The aim is to identify the biaxial strain in the (0001) plane for which the mean nearest-neighbour distance of CoNi2TeO6 (R3) equals 2.0338 Å to within 0.0020 Å. This is addressed by calculations with VASP at the PBE level. The settings accessible to the calculations are restricted to -1.5, 0, +1.5 and +3 %.

At 0 %, a value of 2.0131 Å is obtained. It is known that stretching a crystal usually moves its atoms apart. With the value so far too low, +1.5 % was therefore calculated next, giving 2.0229 Å.

A straight line through the last two results reaches the target at about +3.2 %. The nearest available setting, +3 %, gives 2.0328 Å. This is within the tolerance of the target, 2.0338 Å, and the search was ended after three runs.